**Pressure required for a target lattice parameter a in NiRuSi4 (R-3m)**

At which pressure does NiRuSi4 (R-3m) have a lattice parameter a of 3.86 Å, within 0.01 Å? This is determined with PET-OMat-S calculations in UPET. The answer must come from runs at 0, 3, 6 and 12 GPa, since these are the only settings that can be computed.

At 0 GPa, the result is 3.91 Å.

Pressure usually shortens the lattice parameters. As the value is too high, 3 GPa is the next setting to try. It gives 3.89 Å.

From a straight line through the last two points, the target lies near 7.5 GPa. At 6 GPa, the nearest setting, the result is 3.86 Å.

This is close enough to 3.86 Å. The search is complete.